Using MACE-MPA-0 in MACE, we looked for the biaxial strain in the (0001) plane at which the strain normal to the plane of Zn3CdO4 (P3m1) equals -0.673 % to within 0.100 %. Because runs can only be done at -1.5, -0.75, +0.75 and +1.5 %, the question has to be settled at one of these settings.

The first run, at -0.75 %, gives 0.662 %. Our current value is too high. Physics points the way here: a crystal that is stretched in a plane usually gets thinner across it. Following that, we moved to +1.5 % and obtained -1.377 %.

Fitting a straight line through the two most recent results gives about +0.72 %, and the nearest setting, +0.75 %, yields -0.682 %. That is close enough to the target of -0.673 %, and no further runs are needed.